Searching crystals of two elements for a chosen minimum optical phonon frequency

Task: among 13 crystals of two elements, find one whose minimum optical phonon frequency is 70.4 cm⁻¹, within 6.0 cm⁻¹. The minimum optical phonon frequency comes from PET-OMAD-S calculations in UPET 0.3.1, done one at a time.

Earlier calculations give the bulk modulus for each candidate, as listed below.

| candidate | bulk modulus (GPa) |
|---|---|
| Si7Sn5 (P3m1) | 60 |
| CaPt5 (P6/mmm) | 186 |
| InP (P4_2/mnm) | 60 |
| LuIn3 (Cu3Au type) | 63 |
| Al2Se3 (R-3c) | 80 |
| NbIr3 (Cu3Au type) | 304 |
| Ta8Au (I4/mmm) | 190 |
| ReO3 (ReO3 type) | 247 |
| TaAl3 (P4/mmm) | 107 |
| Si7Sn3 (I-4m2) | 69 |
| OsB2 (P6_3/mmc) | 304 |
| NbP (I4_1md) | 177 |
| LiGa3 (Cu3Au type) | 65 |

For crystals of two elements, earlier results show that the minimum optical phonon frequency is mostly higher where the bulk modulus is higher. This helps in choosing which candidate to try. The search starts with Si7Sn5, which gives 19.6 cm⁻¹. Too low. The search moves to a higher bulk modulus and takes TaAl3 (107 GPa). Its result is 76.2 cm⁻¹. This is the crystal the search was aiming for.